**Screening crystals that contain cadmium for a target band gap**

Which of 10 crystals that contain cadmium reaches a band gap of 3.018 eV, within 0.060 eV? To answer this, the band gap is computed with LAK in VASP 6.6.1 for one candidate at a time. A prior relaxation with r2SCAN provided the crystal structures on which these calculations are based. Each candidate's mean atomic mass is already known and serves as a guide. The values are listed below.

```
candidate,mean atomic mass (u)
CdS (P3m1),72.2
CdS (wurtzite),72.2
Zn2CdHgTe2Se2 (Cmm2),107.1
Cd7Pd3 (Im-3m),110.6
CdSeO4 (Pmn2_1),42.6
Zn2Cd3HgSe6 (Cm),95.2
CdPb2S3 (Immm),103.8
Ba2CdTe3 (Pnma),128.3
ZnCdTe2 (R3m),108.2
SrCd2Sb2 (P-3m1),111.2
```

Since, among crystals that contain cadmium, the band gap has mostly been smaller where the mean atomic mass is higher, the workflow takes this into account when choosing the next candidate.

Starting the search, CdS (P3m1) is calculated first and gives 1.894 eV. This is too low, so the next candidate should have a lower mean atomic mass. The choice is CdSeO4, whose mean atomic mass is 42.6 u, and it gives 2.986 eV. This crystal satisfies the target within the tolerance, which ends the search after two runs.